## Dependence of the volume per atom of LuYAl2O6 (P-3m1) on the biaxial strain in the (0001) plane

The aim is to find the biaxial strain in the (0001) plane at which the volume per atom of LuYAl2O6 (P-3m1) reaches 11.82 Å³, within 0.02 Å³. Calculations with PBE in VASP are used to answer this. Calculations are available only at the settings -1, 0, +1 and +2 %.

A first calculation at 0 % gives a value of 11.70 Å³. At this stage the value was too low. It is known that stretching a crystal usually gives it more volume. The search therefore turned to +1 %, and the result was 11.81 Å³. This is close enough to the target of 11.82 Å³, and the search stops.